At which biaxial strain in the (100) plane does the minimum direct gap of Li2TaNbO6 (Amm2) reach 5.496 eV, within 0.007 eV? We answer this with HSE06@PBE calculations in GPAW 26.7.0. All structures enter these calculations after a prior relaxation with PBE. The calculations cover only the settings 0, +1.5, +3 and +4.5 %.

The search opens with a run at 0 %. It yields 5.401 eV. With the first run at the outermost setting and its value too low, all remaining settings lie on a single side. The calculation therefore continues with +1.5 %, which yields 5.440 eV. A straight line through the last two runs reaches the target at about +3.7 %. The nearest available setting is +3 %, and it gives 5.475 eV. Drawing a straight line through the last two results, we expect the target at about +3.9 %. The nearest setting we can use is +4.5 %, which yields 5.508 eV. The target 5.496 eV falls between the results for +3 % and +4.5 %, which neighbour each other among the settings. Since neither result lies within the tolerance, the search ends with +4.5 % as the closest setting, at 5.508 eV. A straight line between the two results reaches the target near +4.0 %.